Calculations with HSE06@PBE in GPAW 26.7.0 were used to find the pressure at which Al2Ga6Te3Se3S2 (Pm) has a band gap of 1.05 eV, within 0.03 eV. The crystal structures had been relaxed with r2SCAN+D3(BJ) before these calculations were made. No runs can be made at settings other than 0, 1.5, 3, 4.5 and 6 GPa.

A value of 1.22 eV was obtained from the first run, at 3 GPa. Too high a value was obtained, and one run does not show which way to go. A second run at 6 GPa gave 1.03 eV. The tolerance is met by this value, so the search was concluded.